We want to find the biaxial strain in the (0001) plane at which SiGe (P3m1) has a density of 3.81 g/cm³, give or take 0.01 g/cm³. To get there, we run PBEsol in VASP 6.6.1. We can only run it at 0, +1, +2 and +3 %, so those are the settings to pick from.

We start at 0 % and get 3.94 g/cm³.

So far the result is too high. The physics helps here: stretching a crystal usually lowers its density. Following that, we pick +2 %, which comes out at 3.81 g/cm³.

This is close enough to 3.81 g/cm³, within the tolerance, so the search is done after two runs.